Searching arsenic vacancies in crystals that contain phosphorus for a target defect formation energy

Among 12 arsenic vacancies in crystals that contain phosphorus, one is sought whose defect formation energy is 3.218 eV within 0.100 eV. Calculations with PBEsol in GPAW are run on one candidate after another.

From earlier calculations, we already know the maximum shift of a host atom of every candidate. The table lists them.

```
candidate,crystal structure,defect,max. shift of a host atom (Å)
Al4As3P,Amm2,"As vacancy (site 2 of 2), cell of 31 atoms",0.332
TaNbAsP,Imm2,"As vacancy, cell of 35 atoms",0.050
Al2AsP,P3m1,"As vacancy (site 3 of 3), cell of 47 atoms",0.369
B3SbAsP,P3m1,"As vacancy, cell of 23 atoms",0.899
Al2In2As3P,R3m,"As vacancy (next to 4 In), cell of 31 atoms",0.576
Al2InAsP2,Imm2,"As vacancy, cell of 29 atoms",0.541
B2AsP,P-4m2,"As vacancy, cell of 31 atoms",0.085
B3AsP2,P3m1,"As vacancy, cell of 23 atoms",0.132
Al3Tl3SbAs2P3,P31m,"As vacancy, cell of 35 atoms",0.977
Al5InAs5P,Cm,"As vacancy (site 5 of 5), cell of 35 atoms",0.953
In2AsP,Pm,"As vacancy (site 3 of 3), cell of 23 atoms",0.261
AlInAsP,Pmm2,"As vacancy, cell of 31 atoms",0.531
```

In earlier results for arsenic vacancies in crystals that contain phosphorus, the defect formation energy was mostly lower where the maximum shift of a host atom was larger. This helps decide which candidate to try.

First up is the As vacancy in B2AsP, with a defect formation energy of 5.291 eV.

Since the result is too high, we turn to the As vacancy in B3SbAsP, which has a larger maximum shift of a host atom (0.899 Å). It gives 4.035 eV.

The last result sits above the target. Next comes the As vacancy in Al3Tl3SbAs2P3, with its larger maximum shift of a host atom of 0.977 Å, and it gives 2.848 eV.

By a linear estimate, the target needs a maximum shift of a host atom of about 0.953 Å. Among the remaining crystals, the As vacancy in Al5InAs5P is closest at 0.953 Å. Its result is 3.283 eV.

Found it after four runs. The search ends.